To find where the volume per atom of SiO2 (P6_422) comes to 13.402 Å³, within 0.010 Å³, we vary the strain along [1-100] under uniaxial stress and calculate each setting with Vashishta in LAMMPS 22 Jul 2025. Only the settings -1.2, 0, +1.2 and +2.4 % are available for calculation.

Starting at 0 %, we get 13.329 Å³. The current value is too low. It is known that stretching a crystal usually gives it more volume, so the search shifts to +2.4 % and finds 13.479 Å³.

A linear estimate places the target around +1.2 %. We take the nearest setting, +1.2 %, and obtain 13.396 Å³. This one is within the tolerance, and the search finishes.